The search looks among 9 crystals of space group Cm for one with a minimum direct gap of 0.791 eV, within 0.030 eV. Each candidate is calculated in turn with LDA in SIESTA 5.4.2. The following table shows the volume per atom for each candidate, taken from earlier calculations.

\begin{tabular}{lr}
\hline
candidate & volume per atom (Å³) \\
\hline
YGaN2 & 13.95 \\
Zn5Te4Se & 26.63 \\
MgGe2SnN4 & 13.22 \\
W2SeS3 & 17.62 \\
CdPbSe2 & 24.89 \\
Zr2TiGeO8 & 12.83 \\
ZnCd3Te4 & 32.07 \\
Al2Ga2InAs5 & 23.55 \\
Ga2In2TeSe3 & 26.98 \\
\hline
\end{tabular}

The search was guided by earlier results for crystals of space group Cm. In these, the minimum direct gap is mostly smaller where the volume per atom is larger.

First, YGaN2 is tried. It gives a minimum direct gap of 1.449 eV. This lies above the target. A larger volume per atom is needed. W2SeS3 has 17.62 Å³ and gives 1.532 eV. The result for W2SeS3 moved away from the target. This goes against the rule of thumb. The volume per atom is not all that counts. The search continues. Since the value exceeds the target, Al2Ga2InAs5 is chosen next for its larger volume per atom of 23.55 Å³. Result: 0.786 eV. This crystal is therefore the one sought.